### Matching a target electron affinity within single layers

The search covers 11 single layers. The goal is an electron affinity of 3.562 eV within 0.100 eV, calculated for each candidate in turn with PW91 in GPAW. The crystal structures were relaxed with PBE before these calculations. Earlier calculations give the band gap for every candidate. We collect these values in the following table.

| candidate | band gap (eV) |
|---|---|
| Ge2NCl | 0.675 |
| GeO | 2.015 |
| Pt3Se4S2 | 1.463 |
| PbO | 2.503 |
| PtS2 | 1.730 |
| MgZnCl4 | 4.469 |
| SnO | 3.049 |
| CrCl3 | 1.782 |
| MgCdCl4 | 4.104 |
| SnBiSbTe4 | 0.693 |
| GaBi2SbTe6 | 0.239 |

We pick candidates with a simple rule that holds for single layers: a larger band gap usually comes with a smaller electron affinity.

CrCl3 comes first, with an electron affinity of 4.983 eV.

That is too high, so the next candidate has a larger band gap: MgCdCl4, with 4.104 eV. It gives 3.921 eV.

Too high, so you choose MgZnCl4, whose band gap is larger at 4.469 eV. The calculation gives 3.549 eV.

That matches the target of 3.562 eV, and the search ends after three runs.